This section looks for one among 11 crystals that contain cadmium with a maximum zone-centre phonon frequency without LO shift of 137 cm⁻¹, within 10 cm⁻¹. Candidates are calculated one at a time with PBEsol in the unnamed plane-wave code.

Below, the mean nearest-neighbour distance of each candidate is given. All values stem from earlier calculations.

```
candidate,mean nearest-neighbour distance (Å)
CdAu2SiTe4 (I-42m),2.631
MgCd2HgS4 (I-42m),2.477
ZnCdTe2 (Pmc2_1),2.673
CdPbTeSe (R3m),2.945
MnCdC2O6 (R-3),1.479
Cd5Te4Se (I4/mmm),2.899
Zn3CdS4 (P3m1),2.339
CdCoO2 (R-3m),2.171
Cd5TeSeS3 (R3m),2.566
Zn3CdSe4 (Pmm2),2.464
CdAgN (P6_3/mmc),2.419
```

The choice is guided by earlier results. For crystals that contain cadmium, those with a larger mean nearest-neighbour distance mostly show a lower maximum zone-centre phonon frequency without LO shift. The first candidate is CdAgN. Its maximum zone-centre phonon frequency without LO shift comes out as 328 cm⁻¹. Since this is too high, CdAu2SiTe4 is chosen next. Its mean nearest-neighbour distance, 2.631 Å, is larger. It gives 327 cm⁻¹. The result is too high. The next candidate is Cd5Te4Se, with a larger mean nearest-neighbour distance of 2.899 Å. It gives 143 cm⁻¹. The value is close enough to 137 cm⁻¹. This crystal is therefore the answer.